To find a crystal among 9 crystals of three elements with a maximum zone-centre phonon frequency without LO shift of 456.14 cm⁻¹ (within 10.00 cm⁻¹), candidates were calculated one after another at the PBEsol level using GPAW. The previously known mean atomic masses of the candidates are collected in the following table.

```
candidate	structure	mean atomic mass (u)
Hg4Te3Se	P3m1	158.02
Al5As4P	I-4	46.56
Mg3ZnO4	Cmmm	25.29
Si4GePb	Imm2	65.36
Mg4As2S	P-6m2	39.87
CdSiBi2	I-42d	139.61
CsNa2P	Heusler	52.47
BaLi2Ga2	I4/mmm	58.13
Sc3InN	Pm-3m	52.74
```

Among crystals of three elements, a higher mean atomic mass has mostly gone with a lower maximum zone-centre phonon frequency without LO shift in earlier results, and the choice of candidates is guided by this.

1. The search starts with CdSiBi2, which yields a maximum zone-centre phonon frequency without LO shift of 297.67 cm⁻¹.
2. Being too low, this led us to a candidate with a lower mean atomic mass, namely Si4GePb (65.36 u), for which the calculation gives 450.84 cm⁻¹.

This matches the target of 456.14 cm⁻¹ within the tolerance, so this crystal is the one in question.